Using PBEsol in VASP, we search for the pressure that gives Y3TaO7 (Cmcm) a density of 6.652 g/cm³, within 0.030 g/cm³. The choice is limited to 0, 4, 8 and 16 GPa, because runs were possible only at these settings.

At 0 GPa, the first calculation gives 6.511 g/cm³. Up to this point the value was too low. It is known that pressure raises the density, so the search moved to 4 GPa and obtained 6.658 g/cm³.

This is within the tolerance, so the search ended after two runs. By interpolation between the runs, exactly 6.652 g/cm³ corresponds to about 3.84 GPa.